Runs with PBEsol in GPAW are used to find a crystal with an electron affinity of 4.788 eV, within 0.050 eV. There are 14 films with (11-20) faces to choose from, and they are calculated one at a time. These calculations start from structures relaxed with PBE. Earlier calculations give the band gap for every candidate. They are listed below.

| candidate | crystal structure | film | band gap (eV) |
|---|---|---|---|
| GaInSbAs(11-20) | P3m1 | 4.4 Å | 1.599 |
| GaBSb2(11-20) | R3m | 8.1 Å | 0.372 |
| AlB2P3(11-20) | P3m1 | 8.5 Å | 0.418 |
| GaInAs2(11-20) | P3m1 | 10.5 Å | 0.803 |
| AlInSbAs(11-20) | R3m | 8.8 Å | 0.896 |
| AlInP2(11-20) | R3m | 10.1 Å | 1.076 |
| AlBPN(11-20) | P3m1 | 7.9 Å | 1.685 |
| AlGa2P3(11-20) | P3m1 | 7.8 Å | 1.268 |
| Si5Sn(11-20) | P3m1 | 6.0 Å, H-capped | 1.395 |
| ZnCdO2(11-20) | P3m1 | 5.2 Å | 1.110 |
| Ga3Sb2As(11-20) | P3m1 | 6.4 Å | 0.224 |
| GaInBiAs(11-20) | R3m | 4.5 Å | 1.088 |
| AlGaIn2P4(11-20) | P3m1 | 4.0 Å | 2.018 |
| NaBiF4(11-20) | R-3m | 6.2 Å | 3.730 |

Among films with (11-20) faces, a larger band gap mostly goes with a smaller electron affinity. The search uses this to pick candidates.

The first run is for AlInP2(11-20). It gives 4.401 eV. This is below the target. The next crystal is AlB2P3(11-20), whose band gap of 0.418 eV is smaller. It gives 4.778 eV. This is within the tolerance. This crystal is the one sought.